The search ran over 15 crystals that contain yttrium, looking for a band gap of 3.626 eV within 0.200 eV. Candidates were calculated one after another with r2SCAN in VASP 6.6.1. All the crystal structures had been relaxed beforehand with PBE, and those were the structures the calculations used.

We already had the mean atomic mass for each candidate, as the table below shows.

```
candidate            mean atomic mass (u)
KYHf2O6 (Fm-3m)                        58
YSi (CsCl type)                        58
YTaO4 (P2_1)                           56
NaYSe2 (R-3m)                          67
YAlO3 (I4/mcm)                         33
Y2TaNbO8 (C2)                          48
YMg (CsCl type)                        57
YTaO4 (P2/c)                           56
LaLuY2N3F3 (Pm)                        59
YMn6Ge2Sn4 (P6/mmm)                    80
LuYO3 (P-3m1)                          62
YPbPTe (P4/mmm)                       114
Y3Sc4GaN8 (Pm)                         39
YAlO3 (C2/m)                           33
YAuSn (P6_3mc)                        135
```

Earlier work on crystals that contain yttrium had shown that a higher mean atomic mass mostly meant a smaller band gap, so we chose accordingly. We started with Y2TaNbO8, which gave 4.061 eV. To bring the value down, the next pick had a higher mean atomic mass. It was YTaO4 (P2_1), whose mean atomic mass was 56 u, and the result was 3.579 eV. That matched 3.626 eV, which made this the crystal we had been after.